# On the dependence of the density of TiCo2Mo2Si3 (Cmcm) on pressure

At which pressure does the density of TiCo2Mo2Si3 (Cmcm) reach 7.216 g/cm³, within 0.010 g/cm³? Calculations with PET-MAD-S 1.6 in UPET 0.3.1 are used to answer this. Calculations are available at 0, 2, 4 and 6 GPa and at no other settings.

The search opens with a run at 0 GPa, which gives 7.020 g/cm³.

So far the result is too low. It is known that pressure raises the density, and this points the search toward 4 GPa. The value there is 7.155 g/cm³.

According to a straight line through the two most recent results, the target lies at about 5.8 GPa. Since the nearest setting available is 6 GPa, the next run is made there and gives 7.220 g/cm³.

The target of 7.216 g/cm³ is thereby met within the tolerance, after three runs in all.